This search goes through 10 crystals of space group P3m1 one at a time, calculating the elastic constant C44 with PET-OMAD-S in UPET, until one reaches 51 GPa within 3 GPa.

Previous calculations provide the volume per atom for every candidate, listed below.

```
candidate,volume per atom (Å³)
Al6PN5,11.720
AlGaIn4N6,13.962
Al2In2Sb3P,29.352
Al3Ga2BN6,10.053
MgSiAs2,23.897
MgZn2SeS2,21.288
AgAuI2,33.027
Al3Ga3Sb2As4,24.756
CaPb2BiAs,31.424
AlGa5PN5,12.402
```

Earlier results for crystals of space group P3m1 suggest that the elastic constant C44 is mostly lower where the volume per atom is larger, and the search uses this as a guide.

1. The first candidate is Al3Ga2BN6, with an elastic constant C44 of 97 GPa.
2. The value is too high, so the next candidate, MgZn2SeS2, has a larger volume per atom (21.288 Å³). It yields 20 GPa.
3. Since the value falls short, we chose AlGa5PN5, with a smaller volume per atom of 12.402 Å³, and obtained 75 GPa.
4. A linear estimate from the last two points suggests a volume per atom near 16.280 Å³. The closest remaining candidate is AlGaIn4N6, at 13.962 Å³, giving 50 GPa.

This is the crystal sought, so the search ends here.